### Which of the crystals that contain niobium has the transverse speed of sound we are after?

Here we search for a transverse speed of sound of 2.43 km/s, within 0.08 km/s, among 12 crystals that contain niobium. Candidates are calculated one at a time with SevenNet-0 in SevenNet.

Before starting, here is the mean atomic mass of every candidate:

| candidate | structure | mean atomic mass (u) |
|---|---|---|
| NbW2Mo | P2/m | 139.1 |
| Zr2HfNb2N5 | Cm | 61.7 |
| Zr2NbCN2 | P-3m1 | 52.6 |
| Na2TaNbO6 | R3 | 41.6 |
| Li2TaNbO6 | R-3 | 38.4 |
| HfTi2NbO8 | Pmmm | 41.3 |
| TiNbWN3 | P3m1 | 61.1 |
| NbWMo2 | Heusler | 117.2 |
| TiNb2C | R-3m | 61.4 |
| Ba2ZrNbO6 | P4/mmm | 55.5 |
| TaNbC2 | P4/mmm | 74.5 |
| TiNb3Ru4 | P4/mmm | 91.4 |

Earlier results for crystals that contain niobium show that those with a higher mean atomic mass mostly have a lower transverse speed of sound. We use this to guide the choice.

1. The first candidate is TiNb2C, and its transverse speed of sound comes out as 2.33 km/s.
2. That is too low, so the next candidate should have a lower mean atomic mass: Ba2ZrNbO6, with 55.5 u. It gives 3.48 km/s.
3. The value is too high, so we choose TiNbWN3, which has a higher mean atomic mass of 61.1 u. The calculation gives 2.53 km/s.

The search ends here without a hit. The rule that guided it, combined with what we computed, points to a mean atomic mass somewhere from 61.1 u to 61.4 u. There is no untried candidate in that interval, so we stop. For the record, the closest result was the one for TiNbWN3, at 2.53 km/s.